Candidates for a given lattice parameter a among crystals of space group Pm-3m that contain nitrogen

Among 9 crystals of space group Pm-3m that contain nitrogen, a crystal with a lattice parameter a of 5.8516 Å, within 0.0300 Å, is sought. Candidates are calculated one after the other with PET-OMAD-S in UPET.

Each candidate is listed below with its mean atomic mass, which was known beforehand.

\begin{tabular}{lr}
\hline
candidate & mean atomic mass (u) \\
\hline
La4P3N & 82.8 \\
Y3InN4 & 54.7 \\
ScGa3N4 & 38.8 \\
Nb3InN4 & 56.2 \\
Sr3SbN & 79.7 \\
Ti4C3N & 30.2 \\
ZrIn3N4 & 61.5 \\
Sc3NbN4 & 35.5 \\
Zr3HfN4 & 63.5 \\
\hline
\end{tabular}

Among crystals of space group Pm-3m that contain nitrogen, a higher mean atomic mass has mostly been found together with a larger lattice parameter a in earlier results. The choice of the next candidate is guided by this.

A first calculation was made for Y3InN4, giving 4.8172 Å.

Since the result was too low, La4P3N was chosen next for its higher mean atomic mass of 82.8 u. A value of 5.8507 Å was obtained.

The result matches the target, 5.8516 Å, and this crystal is accepted. The search is completed after two runs.